Runs with PBE0@PBE in GPAW determine at which number of layers the band gap of AuBr (P4_2/ncm) equals 3.166 eV, within 0.010 eV. A relaxation with PBE+D3(BJ) precedes these calculations and supplies the crystal structures. Only the settings 1, 2, 3 and 5 layers are available for runs.

The first run, at 1 layer, gives 3.631 eV. Because the first run already sits at an extreme setting and its value is too high, the search can only move in one direction. The next run takes 3 layers and yields 3.202 eV. The direction is right, the step too small. A run further on, at 5 layers, yields 3.173 eV. With the result inside the tolerance around the target of 3.166 eV, the search finishes after three runs.

The runs described above appear below in the order in which they were carried out.

```
layers  band gap (eV)
1               3.631
3               3.202
5               3.173
```